We want the pressure at which LaP (rock salt) has a density of 5.17 g/cm³. A deviation of up to 0.02 g/cm³ is acceptable. The calculations use rSCAN in GPAW 26.7.0. Runs are available only at 0, 2, 4, 6 and 8 GPa.

The first run, at 0 GPa, gives 5.05 g/cm³. So far the value is too low. We know that pressure raises the density. The search therefore moves to 4 GPa. The result is 5.30 g/cm³.

Draw a straight line through the last two results. It meets the target near 1.9 GPa. We run the nearest setting, 2 GPa, and get 5.18 g/cm³. The target was 5.17 g/cm³. This result lies within the tolerance, so we stop after three runs.